I now ask what strain along [11-20] under uniaxial stress brings the density of HfNb2V3N6 (P3m1) to 8.48 g/cm³, allowing a tolerance of 0.01 g/cm³. To find out, I carried out a series of PBE calculations in Quantum ESPRESSO 7.5. Calculations are available only at the following settings: -1, 0, +1 and +2 %.

The first run, at 0 %, gives 8.43 g/cm³. The search has so far produced a value that is too low. As stretching a crystal usually lowers its density, the setting to try next is -1 %. Its result is 8.48 g/cm³. The result falls within the tolerance, and two runs were enough to reach it.